Target: a minimum direct gap of 1.745 eV for Cs2TeI6 (Fm-3m), within 0.006 eV. Setting varied: pressure. Method: r2SCAN in GPAW 26.7.0. The data set covers 0, 0.5, 1, 1.5 and 2 GPa and no other settings.

First run: at 0 GPa, 1.894 eV. The first run used a setting at one end of the range. Its result was too high. Only settings on one side are left. The next run uses 1 GPa and gives 1.793 eV. By a straight line through the last two points, the target lies at about 1.48 GPa. Nearest setting: 1.5 GPa. Result: 1.759 eV. Moving further in the same direction, we run at 2 GPa. This gives 1.730 eV. The search ends without a match. The target, 1.745 eV, falls between the results for 1.5 GPa and 2 GPa. These are neighbouring settings, but neither is close enough. 1.5 GPa comes closest, at 1.759 eV. Linear interpolation puts the target near 1.74 GPa.